The search seeks, among 10 crystals of space group Ama2, one with a lattice parameter a of 8.64 Å to within 0.05 Å, calculating each candidate in turn with HSE06 in VASP.

Known values of mean atomic mass for the candidates are as follows.

| candidate | mean atomic mass (u) |
|---|---|
| Mg2AlAgS4 | 39 |
| ZnCu2GeS4 | 49 |
| ZnBeGeSnP4 | 49 |
| Zn2GaAgS4 | 55 |
| MgAg2SnTe4 | 109 |
| MgGa2SiAs4 | 61 |
| CdCu2SiTe4 | 97 |
| Zn2AlCuTe4 | 91 |
| Cu2HgSnTe4 | 120 |
| AlCuTe2 | 86 |

For crystals of space group Ama2, earlier results indicate that the lattice parameter a mostly rises with the mean atomic mass: a higher mean atomic mass usually means a larger lattice parameter a. This informs the selection.

Starting with MgAg2SnTe4, the result is 9.22 Å. Too high, so the search turns to a lower mean atomic mass, choosing AlCuTe2 (86 u), which gives 8.58 Å. The last two results, joined by a straight line, point to a mean atomic mass near 88 u. Among those left, Zn2AlCuTe4 at 91 u is closest, and it gives 8.61 Å. This crystal is therefore the one sought, and the search ends.